Finding the pressure that gives AgAsSe2 (R-3m) the wanted mean nearest-neighbour distance

I looked for the pressure that brings the mean nearest-neighbour distance of AgAsSe2 (R-3m) to 2.7680 Å, within 0.0010 Å, using PBE in the unnamed plane-wave code. Only 0, 0.5, 1, 1.5 and 2 GPa are available as settings for the runs, so intermediate values can't be checked directly.

First run: 0 GPa, giving 2.7709 Å.
The value so far is too high. Since pressure usually brings the atoms closer together, the next setting to try is 0.5 GPa, which gave 2.7647 Å.
So the search ends without a match. The results for 0 GPa and 0.5 GPa bracket 2.7680 Å, but both are outside the tolerance. The nearest is 0 GPa at 2.7709 Å, and a linear interpolation suggests the target would be reached at about 0.23 GPa.